## Crystals that contain nickel screened by maximum zone-centre phonon frequency without LO shift

Task: among 12 crystals that contain nickel, find one with a maximum zone-centre phonon frequency without LO shift of 227.02 cm⁻¹, within 7.00 cm⁻¹. The maximum zone-centre phonon frequency without LO shift is calculated one candidate at a time with PBEsol in Quantum ESPRESSO. Known from earlier calculations, the mean nearest-neighbour distance values of the candidates are as follows.

| candidate | structure | mean nearest-neighbour distance (Å) |
|---|---|---|
| NiF2 | rutile | 1.9812 |
| VNiSi | half-Heusler | 2.3473 |
| ScNiSb | half-Heusler | 2.6109 |
| MnNi | CsCl type | 2.4838 |
| LiNi2Sn | Heusler | 2.5621 |
| TiAlNi2 | Heusler | 2.5226 |
| Ni2Si | antifluorite | 2.2752 |
| NiCu2Hg | P4/mmm | 2.6257 |
| Al2NiRu | Heusler | 2.5285 |
| Al2NiMo | Heusler | 2.5876 |
| NiS | P4_2/mmc | 2.1705 |
| ZnNiPt2 | P4/mmm | 2.6243 |

For crystals that contain nickel, a larger mean nearest-neighbour distance has mostly come with a lower maximum zone-centre phonon frequency without LO shift in earlier results, and the choice uses this.

Starting with LiNi2Sn gives 409.76 cm⁻¹.

To bring the value down, the next candidate has a larger mean nearest-neighbour distance: NiCu2Hg (2.6257 Å). It returns 225.08 cm⁻¹.

The search ends here, after two runs. This crystal is the one sought.